### Target volume per atom for Zr3HfS8 (P1) and the strain along [100] under uniaxial stress that gets there

Runs with PBE in Quantum ESPRESSO are used to pin down the strain along [100] under uniaxial stress at which the volume per atom of Zr3HfS8 (P1) equals 20.62 Å³, to within 0.02 Å³. For reference, the available settings are -2.4, -1.6, -0.8 and 0 %, and no others.

At -2.4 % the calculation returns 20.47 Å³. Because stretching a crystal usually gives it more volume, and the current value is too low, -1.6 % is the setting to try next. It gives 20.58 Å³.

The change was in the right direction but too small, so -0.8 %, further along, is tried next. It gives 20.68 Å³. Search ends without a match. The target of 20.62 Å³ falls between the results for -1.6 % and -0.8 %, adjacent settings, and both miss by more than the tolerance. Best available: -1.6 %, giving 20.58 Å³. Linear interpolation puts the target at roughly -1.28 %.